At which pressure does the volume per atom of Zr5Si2C3 (R-3m) reach 14.65 Å³, within 0.05 Å³? Runs with r2SCAN in the unnamed code answer this. The choice is limited to 0, 3, 6 and 12 GPa, since calculations are possible at these settings and at no others.

First, 6 GPa: the run gives 15.11 Å³. It is known that pressure lowers the volume per atom. Because the current value is too high, the next run used 12 GPa and obtained 14.67 Å³. This is within the tolerance. The search is complete after two runs.